This section determines the shear strain between [0001] and [1-100] at which the minimum direct gap of SiC (P6_3mc) equals 3.789 eV to within 0.005 eV, using rSCAN calculations in Quantum ESPRESSO. Prior to these calculations, all structures were relaxed with HSE06. Within the present scheme, calculations are possible exclusively at 0, +1.5, +3 and +4.5 %.

Starting at +4.5 %, the calculation returns 3.696 eV.

The search began at an extreme of the available settings. The value obtained there was too low, which leaves only settings on one side. Of these, +3 % is taken next and gives 3.749 eV.

The straight line through the two most recent results meets the target at roughly +1.9 %. At +1.5 %, the nearest setting that can be used, the calculation gives 3.788 eV.

Since this is within the tolerance, the search terminates here, having required three runs.